The question is which pressure gives MgPbTeSe (P3m1) a volume per atom of 31.991 Å³, allowing 0.200 Å³. It is settled by PBEsol calculations in Quantum ESPRESSO. The data cover the settings 0, 1.5, 3 and 4.5 GPa and no others.

The first run, at 0 GPa, gives 34.230 Å³. It is known that pressure lowers the volume per atom. With the current value too high, the next run uses 3 GPa and yields 31.470 Å³.

With the target bracketed by 0 GPa and 3 GPa, a run at 1.5 GPa follows and yields 32.709 Å³. The target of 31.991 Å³ lies between the results for the neighbouring settings 1.5 GPa and 3 GPa, but neither result is within the tolerance. The closest is 3 GPa, with 31.470 Å³. A straight line between the two results reaches the target at about 2.4 GPa.